Calculations with PBE in ABINIT 10.8.3 are used to find which of 15 point defects in crystals that contain nitrogen has a change in volume per atom of 11.2 % to within 0.2 %, treating one candidate at a time.

The following table gives, for each candidate, the distance to the site's neighbours taken from earlier calculations.

| candidate | crystal structure | defect | mean distance to neighbours (Å) |
|---|---|---|---|
| AlGa2N3 | P3m1 | As-doped, cell of 36 atoms | 2.3130 |
| Al2Ga4PN5 | P3m1 | 20% O | 1.9893 |
| Ga2PN | P3m1 | 25% Si | 1.7504 |
| ZrN | NiAs type | 25% P | 2.6063 |
| GaAlN2 | P3m1 | 12.5% C | 2.0284 |
| Al4Ga4P3N5 | Pm | 20% C | 2.0248 |
| AlGa5PN5 | P3m1 | 20% O | 2.0678 |
| ScAl2GaN4 | Pm | 25% O, +1.6% biaxial strain in the (001) plane | 2.0103 |
| Al2PN | R3m | 25% Si | 1.7702 |
| TaWN2 | Pmc2_1 | 25% C | 2.2205 |
| Al5GaN6 | P3m1 | O-doped, cell of 48 atoms | 1.9645 |
| ZrHfN2 | P-6m2 | 16.7% C | 2.2746 |
| GaN | wurtzite | P-doped, cell of 36 atoms | 2.2319 |
| Al2GaInN4 | R3m | Sn-doped, cell of 32 atoms | 2.1060 |
| HfN | rock salt | 12.5% Zr | 2.2995 |

Earlier results show a trend for point defects in crystals that contain nitrogen: those with a larger distance to the site's neighbours mostly have a larger change in volume per atom. Candidates are chosen with this in mind.

The search starts with P-doped GaN, for which the calculation gives 3.6 %.

The result lies below the target. Moving to a larger distance to the site's neighbours, the next candidate is ZrN with 25% P (2.6063 Å), which gives 11.2 %.

This lies within the tolerance, and the crystal is accordingly the one being looked for.